The goal is a volume per atom of 12.69 Å³ for Sr2ZrTiO6 (I4/m), within 0.03 Å³. The setting varied is the pressure. Calculations use PET-OMAD-S in UPET. Only the settings 0, 2, 4, 6 and 8 GPa are available for runs.

The first run is at 8 GPa. It gives 12.13 Å³. The current value is too low. It is known that pressure lowers the volume per atom. The search therefore moves to 4 GPa, which gives 12.40 Å³.

A straight line through the last two runs reaches the target at about -0.3 GPa. The nearest available setting is 0 GPa. The run at 0 GPa gives 12.70 Å³. The result is close enough to the target. The search finishes after three runs.